### Setting the volume per atom of Al5Ga3N8 (Cm) by adjusting the biaxial strain in the (001) plane

Problem: find the biaxial strain in the (001) plane for which the volume per atom of Al5Ga3N8 (Cm) is 10.986 Å³, within 0.010 Å³. Method: calculations with MACE-MPA-0, carried out in MACE 0.3.16. Only the settings -1.5, -1, -0.5 and 0 % are available for the runs, so the answer has to be one of these.

The first run, at 0 %, gives 11.059 Å³. The value so far is too high. Since stretching a crystal usually gives it more volume, the next setting to try is -0.5 %, which gives 10.983 Å³. Since this value lies within the tolerance, no further run is needed. For exactly 10.986 Å³, interpolation between the runs gives a setting of about -0.480 %.